### Determination of the pressure yielding a specified volume per atom for Si7Ge2Sn7 (P3m1)

A volume per atom of 25.756 Å³, within 0.070 Å³, was sought for Si7Ge2Sn7 (P3m1) by varying the pressure. All runs were performed with PBEsol in GPAW 26.7.0. Calculations can be performed only at the following settings: 0, 1, 2, 3 and 4 GPa.

The first run, at 0 GPa, gave 26.177 Å³. Because pressure lowers the volume per atom, a value that is too high indicates on which side the next setting should lie. Accordingly, 2 GPa was tried, with a result of 25.361 Å³.

By a linear estimate, the target is reached at about 1.0 GPa. The run at the nearest setting, 1 GPa, yielded 25.748 Å³. The value agrees with the target of 25.756 Å³ within the tolerance, and the search was therefore stopped after three runs.